I search 15 crystals of space group R3m that contain tin for a volume per atom of 24.2 Å³, within 0.7 Å³. Each candidate gets its own GFN1-xTB calculation in tblite 0.8.0.

I start from the known mean atomic mass of the candidates, listed here.

| candidate | mean atomic mass (u) |
|---|---|
| SiGe5Sn2 | 78.58 |
| Si6SnC7 | 26.52 |
| Si3Ge4Sn3 | 73.09 |
| Si2Ge2Sn | 64.03 |
| ZrSi8SnC10 | 27.74 |
| GeSn3 | 107.19 |
| Si5GeSn2 | 56.31 |
| Si3Sn7 | 91.52 |
| Si4GeSn5 | 77.85 |
| SiSn | 73.40 |
| GeSnC12 | 23.96 |
| SiGe2Sn5 | 95.86 |
| Si3Ge5Sn2 | 68.48 |
| Si4SnC5 | 29.11 |
| SiGeSn3 | 91.37 |

Earlier results for crystals of space group R3m that contain tin show that those with a higher mean atomic mass mostly have a larger volume per atom, and I use that to guide the choice.

1. SiGe5Sn2 goes first, at 26.0 Å³.
2. Too high, so I move to a lower mean atomic mass. SiSn has 73.40 u and comes out at 27.1 Å³.
3. With SiSn, the result gets worse instead of better, so the mean atomic mass does not settle everything. Since the result lies above the target, I pick Si2Ge2Sn, whose mean atomic mass is lower at 64.03 u. It gives 24.7 Å³.

This meets the target 24.2 Å³ within the tolerance, and the search ends with this crystal.